### Finding a crystal with a set volume per atom among crystals of space group C2/m

Candidates: 9 crystals of space group C2/m. Target volume per atom: 9.66 Å³, within 0.30 Å³. Method: PET-OMAD-S+D3(BJ) in UPET 0.3.1, one candidate at a time.

For every candidate, the mean atomic mass is already known:

| candidate | mean atomic mass (u) |
|---|---|
| Mo2SeS3 | 61.18 |
| Sb4Te3Se3 | 110.68 |
| YNbO4 | 40.97 |
| In2O3 | 55.53 |
| TiGe3O8 | 32.81 |
| C11F7 | 14.73 |
| HfSi3O8 | 32.56 |
| SiGe3O8 | 31.16 |
| Sr6ZnRu2O12 | 46.92 |

Earlier results cover crystals of space group C2/m. In these, the volume per atom is mostly larger where the mean atomic mass is higher. The search uses this as a guide.

1. First up: HfSi3O8, with a calculated volume per atom of 8.79 Å³.
2. Too low. TiGe3O8, with a higher mean atomic mass of 32.81 u, comes next. It yields 9.53 Å³.

This is the crystal sought. The search ends after two runs.